**Dependence of the volume per atom of Ga7As2P5 (R3m) on biaxial strain in the (10-10) plane**

The question addressed here is at which biaxial strain in the (10-10) plane the volume per atom of Ga7As2P5 (R3m) reaches 22.44 Å³, within 0.07 Å³. It is answered by GFN1-xTB calculations in tblite 0.8.0. The set of settings at which runs are possible is limited to -1.5, 0, +1.5 and +3 %.

At 0 %, the first calculation yields 22.91 Å³. The current value is too high. It is known that stretching a crystal usually gives it more volume. The search therefore moves to −1.5 %, which yields 22.46 Å³. With this result inside the tolerance, the search ends.